Setting the lattice parameter c of PH2SeC8F3 (P-1) through control of pressure

Calculations with HSE06+D3 in VASP serve to establish the pressure at which PH2SeC8F3 (P-1) attains a lattice parameter c of 15.796 Å, within 0.030 Å. The available runs are restricted to the settings 0, 1.5, 3 and 6 GPa.

The first run, at 0 GPa, gives 16.232 Å.

It is known that pressure usually shortens the lattice parameters. With the present value too high, the appropriate next setting is 3 GPa, and it gives 15.810 Å. The value is within the tolerance of the target, so the search stops here, after two runs in total.